This example asks at which biaxial strain in the (010) plane the mean nearest-neighbour distance of Si7Ge (Cm) equals 2.3478 Å, to within 0.0020 Å. We answer it by calculations in MACE 0.3.16 with MACE-MPA-0. Calculations are available only at the following settings: -1.6, -0.8, 0, +0.8 and +1.6 %.

At 0 %, the first calculation gives 2.3709 Å. The value so far is too high. Since stretching a crystal usually moves its atoms apart, the next setting should lie on the side this indicates, so we try −0.8 %. It gives 2.3595 Å. A straight line through the last two runs reaches the target at about −1.62 %. The nearest available setting is −1.6 %, which gives 2.3481 Å. That is close enough to 2.3478 Å, and the search stops after three runs.